Let's search 14 crystals that contain chlorine for one whose maximum zone-centre phonon frequency without LO shift comes to 228.94 cm⁻¹, within 7.00 cm⁻¹, calculating one candidate at a time with PET-OMat-S+D3(BJ) in UPET 0.3.1.

From earlier calculations we already know the mean nearest-neighbour distance of each candidate:

| candidate | mean nearest-neighbour distance (Å) |
|---|---|
| Na2La2BiCl5 (I4/mmm) | 2.889 |
| TaAlCl8 (P2) | 2.215 |
| Cs3La3Si2Cl4 (Cc) | 3.040 |
| TaSbCl8 (P2) | 2.368 |
| TiBrCl (P4/nmm) | 2.757 |
| MgCl2 (CdI2 type) | 2.503 |
| CsNaPb2Cl6 (P4/mmm) | 3.077 |
| Ca3BiCl3 (Pm-3m) | 2.985 |
| CaMgBr2Cl2 (Cm) | 2.615 |
| Cs2SnPbCl6 (P4/m) | 2.966 |
| CsTlICl (P4mm) | 3.238 |
| ScTaCl8 (P2) | 2.342 |
| HfSnCl8 (P2) | 2.388 |
| Mg2BrCl3 (P3m1) | 2.537 |

Because earlier results for crystals that contain chlorine show a larger mean nearest-neighbour distance mostly paired with a lower maximum zone-centre phonon frequency without LO shift, the mean nearest-neighbour distance guides which candidate to try.

Starting with CaMgBr2Cl2, we get a maximum zone-centre phonon frequency without LO shift of 286.00 cm⁻¹.

The result exceeds the target, and the search turns to a larger mean nearest-neighbour distance. The choice is TiBrCl, at 2.757 Å, which yields 230.70 cm⁻¹.

The crystal TiBrCl meets the target with 230.70 cm⁻¹, after two runs.